On the strain along [0001] under uniaxial stress at which SiC (P6_3mc) attains a set maximum zone-centre phonon frequency without LO shift

The search concerns SiC (P6_3mc): which strain along [0001] under uniaxial stress gives a maximum zone-centre phonon frequency without LO shift of 907.66 cm⁻¹, within 2.00 cm⁻¹? It is carried out with PBEsol in VASP 6.6.1. The available settings are limited to -0.8, 0, +0.8 and +1.6 %.

A first run at -0.8 % gives 942.58 cm⁻¹. An extreme setting was used first and produced a result above the target. Only one side of the range is left to search. 0 % gave 930.96 cm⁻¹.

A linear estimate from the last two runs puts the target near +1.60 %. The closest setting available is +1.6 %, which gives 906.42 cm⁻¹. The target is reached within the tolerance, and the search is stopped.